## Cd4SeS3 (Cm): setting the density by changing the share of S replaced by Te

For Cd4SeS3 (Cm), the share of S replaced by Te is changed until the density is 5.3 g/cm³, within 0.1 g/cm³. All runs are done with PET-OMat-S in UPET. Only the values 0, 33.3, 66.7 and 100 % can be sampled in the calculations.

The first run, at 0 %, gives 4.8 g/cm³. Run one used the outermost setting, and the value came out too low. The remaining settings are all on one side. The search moved to 33.3 %. This run gave 5.1 g/cm³. The last two runs, joined by a straight line, point to about 56 %. At 66.7 %, the nearest available setting, the result is 5.3 g/cm³. The result is within the tolerance, so the search stops. In total we made three runs.